Finding a crystal with a set density among crystals that contain carbon

We searched 10 crystals that contain carbon for one with a density of 6.50 g/cm³ (within 0.20 g/cm³). Candidates were calculated one after another with SevenNet-l3i5 in SevenNet.

For each candidate, the mean atomic mass was known beforehand:

| candidate | mean atomic mass (u) |
|---|---|
| TaVC2 (R-3m) | 63.98 |
| NbSi3C4 (P3m1) | 28.15 |
| Zr5AlSiC3 (R3m) | 54.72 |
| TaCrC2 (R-3m) | 64.24 |
| CrMoSiC (R3m) | 47.01 |
| Zr4TaNbW2C8 (P-1) | 68.91 |
| TiCr4CN4 (P3m1) | 32.39 |
| Hf2TaC3 (P-3m1) | 95.66 |
| TaNbVC3 (P3m1) | 60.14 |
| LuNi2B2C (I4/mmm) | 54.33 |

The choice followed earlier results for crystals that contain carbon, in which a higher mean atomic mass was mostly accompanied by a higher density.

1. A first calculation for Hf2TaC3 gave 13.14 g/cm³.
2. The value was above the target. We moved to a lower mean atomic mass and took CrMoSiC (47.01 u), which gave 6.49 g/cm³.

That matched the target of 6.50 g/cm³, and no further crystals were checked.